We look for the pressure that brings the minimum direct gap of ScNbO4 (P-4m2) to 2.278 eV (tolerance 0.005 eV), using PBEsol in Quantum ESPRESSO 7.5. Runs are possible only at 0, 3, 6 and 12 GPa.

At 0 GPa, the first result is 2.186 eV. The opening run takes an extreme setting. Its value comes out too low, so only the settings on one side stay in play. Next is 6 GPa, which gives 2.235 eV. The last two runs, joined by a straight line, point to about 11.3 GPa. The next run, at 12 GPa, the nearest available setting, gives 2.278 eV. That is within the tolerance. The search ends after three runs.